Target: a surface energy of 0.228 J/m² for GeTe (R3m), to within 0.004 J/m². Variable: thickness of a film with (11-20) faces. Calculations: PBE, VASP 6.6.1. Calculations are available only at 4.2, 8.4, 12.7 and 16.9 Å.

Run 1: 4.2 Å, result 0.165 J/m². Run 1 was placed at a boundary setting and returned a value below the target. All remaining candidates lie on one side of it. The next run, at 8.4 Å, returned 0.203 J/m². The last step went in the right direction but not far enough. The next run, at 12.7 Å, gives 0.228 J/m². This meets the target within the tolerance. No further runs were made.

Below, each run described above appears in the order it was made.

| thickness (Å) | surface energy (J/m²) |
|---|---|
| 4.2 | 0.165 |
| 8.4 | 0.203 |
| 12.7 | 0.228 |